A worked example: the volume per atom of LiCdH2 (P4/mmm) as a function of the pressure

In this example, the question is at which pressure the volume per atom of LiCdH2 (P4/mmm) reaches 10.928 Å³, within 0.080 Å³. To answer it, we run calculations with r2SCAN+D3(BJ) in VASP 6.6.1. Before you choose, check which settings are available. The calculations exist only for 0, 2.5, 5 and 10 GPa.

The first calculation, at 5 GPa, gives 10.555 Å³. So far the value is too low. Since pressure lowers the volume per atom, the next setting should lie on the side this points to, so we try 2.5 GPa. It gives 10.948 Å³. That is within the tolerance of the target, so the search is finished.